## Ga6As5P (Cm): reaching a target volume per atom by varying the share of Ga replaced by In

Which share of Ga replaced by In gives Ga6As5P (Cm) a volume per atom of 23.114 Å³? A result within 0.300 Å³ counts as a hit. Runs are made with SevenNet-0 in SevenNet. The calculations can be done only at 0, 16.7, 50, 83.3 and 100 %.

At 50 %, the first run gives 25.965 Å³. The result is above the target. We do not yet know the direction. A second run at 16.7 % gives 24.091 Å³. The last step went the right way but not far enough. So we go further, to 0 %. It gives 23.219 Å³. The result agrees with 23.114 Å³ within the tolerance. The search ends after three runs.